The aim was a lattice parameter c of 5.57 Å for Ga5As3P2 (Imm2), within 0.02 Å, by adjusting the share of Ga replaced by In. All runs were PBEsol calculations in VASP 6.6.1. The set-up only allows runs at 0, 40, 60, 80 and 100 %, so I can't check any intermediate values.

To begin with I did a run at 60 % and got 5.84 Å. Too high, then, though from one point there's no telling which way to go. I therefore did a second run at 40 %, which came out at 5.75 Å. That was the right direction but not far enough. Continuing to 0 % gave 5.56 Å. That falls within the tolerance, so no further runs were needed. Interpolating between the runs, exactly 5.57 Å would be reached at about 2.1 %.

Below is a summary of each run mentioned above, kept in the order I ran them.

| share replaced (%) | c (Å) |
|---|---|
| 60 | 5.84 |
| 40 | 5.75 |
| 0 | 5.56 |